**Screening crystals of space group C2 for a target effective hole mass**

Which of 9 crystals of space group C2 has an effective hole mass of 1.11 mₑ, within 0.03 mₑ? We calculate the effective hole mass with PBEsol in GPAW, one candidate at a time.

From earlier calculations we already know the minimum direct gap of every candidate, as the following table shows.

```json
[
  {"candidate": "MgHgSnSe2S2", "minimum direct gap (eV)": 1.2},
  {"candidate": "K2Hg3Sn2S8", "minimum direct gap (eV)": 1.8},
  {"candidate": "BiSbS3", "minimum direct gap (eV)": 1.1},
  {"candidate": "AuAsP2Se7", "minimum direct gap (eV)": 0.7},
  {"candidate": "ZnAlInTe2S2", "minimum direct gap (eV)": 1.0},
  {"candidate": "SiGeSn2Se4S4", "minimum direct gap (eV)": 1.7},
  {"candidate": "AlGa3Ag4Se8", "minimum direct gap (eV)": 0.4},
  {"candidate": "Li6HS2Br", "minimum direct gap (eV)": 3.7},
  {"candidate": "Li2In2Te3S", "minimum direct gap (eV)": 1.4}
]
```

Earlier results for crystals of space group C2 show that those with a larger minimum direct gap mostly have a larger effective hole mass, and we use this to guide the choice. MgHgSnSe2S2 is the first candidate. Its result is 0.39 mₑ. The value is too low. Li6HS2Br, whose minimum direct gap is larger at 3.7 eV, comes next and gives 1.33 mₑ. The result is too high. Going to a smaller minimum direct gap leads us to K2Hg3Sn2S8 (minimum direct gap 1.8 eV), with a result of 0.91 mₑ. After three runs, we stop the search without having found the crystal we were looking for. The rule we followed, together with the values obtained so far, places the wanted minimum direct gap between 1.8 eV and 3.7 eV. No candidate left on the list lies in that interval. The nearest value we obtained was 0.91 mₑ, for K2Hg3Sn2S8.